This search looks for the biaxial strain in the (100) plane that brings the in-plane stress of SnSeS (P2_1/m) to 1.159 GPa within 0.200 GPa. All runs use MACE-MPA-0+D3(BJ) in MACE 0.3.16. The available settings were limited to -1.6, -0.8, +0.8 and +1.6 %.

Starting at -0.8 %, the calculation gives -1.212 GPa. It is known that more stretching needs more tensile stress. With the current value too low, this points to +1.6 %, and the result there is 2.084 GPa. Linear estimation from the last two runs gives about +0.93 %. At +0.8 %, the closest setting available, the result is 1.094 GPa. Here the target of 1.159 GPa is met within the tolerance, after three runs in total.

The table that follows gives every run in the sequence in which it was carried out.

```
strain (%)  in-plane stress (GPa)
-0.8                       -1.212
1.6                         2.084
0.8                         1.094
```